Using r2SCAN in the unnamed plane-wave code, candidates from 12 crystals that contain carbon are calculated in turn to find an electron–phonon coupling constant of 0.370, within 0.030. The candidates, with Drude plasma energy as known from earlier calculations:

| candidate | Drude plasma energy (eV) |
|---|---|
| TiC (rock salt) | 3.8 |
| TaNbC2 (R-3m) | 7.2 |
| ZrTa2C3 (P-3m1) | 6.3 |
| W2C (Pnnm) | 6.4 |
| ZrNbCN (P3m1) | 3.3 |
| TiAlC2 (R-3m) | 5.7 |
| TaNb2WC2 (P3m1) | 4.5 |
| HfV2C3 (P-3m1) | 3.8 |
| TiNbC2 (R-3m) | 5.9 |
| Zr3C2 (R-3m) | 3.2 |
| HfNbC2 (P4/mmm) | 6.2 |
| Mo2GeC (P-6m2) | 4.1 |

For crystals that contain carbon, earlier calculations found a larger electron–phonon coupling constant mostly where the Drude plasma energy is higher. The next candidate is picked on that basis. The search begins with TaNbC2, whose electron–phonon coupling constant is 0.954. That is too high, so the next candidate should have a lower Drude plasma energy: TaNb2WC2, with 4.5 eV, which gives 0.370. The search ends here, with this crystal as the answer.